The task is to find the pressure that gives LiBiO3 (R-3c) a density of 7.32 g/cm³ within 0.03 g/cm³. Each run is a SevenNet-l3i5 calculation in SevenNet 0.13.0. The set of possible settings is fixed: 0, 2.5, 5 and 7.5 GPa.

Starting at 0 GPa, the result is 6.97 g/cm³. So far the value is too low. The next setting follows from the fact that pressure raises the density, which points to 2.5 GPa. Its result is 7.15 g/cm³. From the last two runs, a linear estimate lands at about 4.9 GPa. At 5 GPa, the closest setting available, the result is 7.32 g/cm³. That meets the target within the tolerance, and the search ends there.